# Search over pressure for a wanted band gap of Li2MoGeO6 (R-3)

It was to be found at which pressure the band gap of Li2MoGeO6 (R-3) comes to 2.42 eV, within 0.01 eV. For this, calculations were run with optB88-vdW in CP2K. All structures used here had first been relaxed with r2SCAN. The settings at which runs are possible are limited to 0, 2, 4, 6 and 8 GPa.

A first run was made at 8 GPa and gave 2.51 eV. Since the first run already used an extreme setting and its value came out too high, the search could only continue in one direction. The next run was made at 6 GPa, which gave 2.49 eV. By a linear estimate through the last two runs, about -1.0 GPa would be needed. At 0 GPa, the nearest setting available, 2.42 eV was obtained. The target of 2.42 eV is met within the tolerance, so no further runs were needed.